This search addresses the strain along [0001] under uniaxial stress at which Ti (P6/mmm) attains a mean nearest-neighbour distance of 2.6979 Å (tolerance 0.0009 Å), using the unnamed code at the r2SCAN level. Runs could be performed at -1.5, -0.75, 0, +0.75 and +1.5 % only.

A value of 2.6997 Å results from the initial calculation at 0 %.

The current value was too high. Given that stretching a crystal usually moves its atoms apart, a run at −1.5 % was carried out, and 2.6903 Å was found.

The results at −1.5 % and 0 % lie on either side of the target, so −0.75 % is chosen next. It yields 2.6950 Å.

No setting meets the tolerance. The neighbouring settings −0.75 % and 0 % give results either side of the target of 2.6979 Å, but neither lies close enough. The nearer is 0 %, with 2.6997 Å, and a straight line between the two results reaches 2.6979 Å at about −0.29 %.